Which pressure gives the target Fermi velocity for ZrNbCN (P4/mmm)

The question was at which pressure the Fermi velocity of ZrNbCN (P4/mmm) reached 7.951 ×10⁵ m/s, within 0.020 ×10⁵ m/s. I answered it with calculations using LDA in VASP 6.6.1. The crystal structures had been relaxed with PBEsol before these calculations. I was limited to runs at 0, 4, 8, 12 and 16 GPa, so no intermediate settings were tried.

I started at 0 GPa, which gave 7.837 ×10⁵ m/s.

The result from the first run, made at an end setting, was too low. Because no setting existed past that end, the search could only continue in one direction, and 8 GPa gave 8.039 ×10⁵ m/s.

A linear estimate from the previous two points gave about 4.5 GPa. I ran the nearest available setting, 4 GPa, which gave 7.942 ×10⁵ m/s.

The result was within the tolerance, which ended the search after three runs.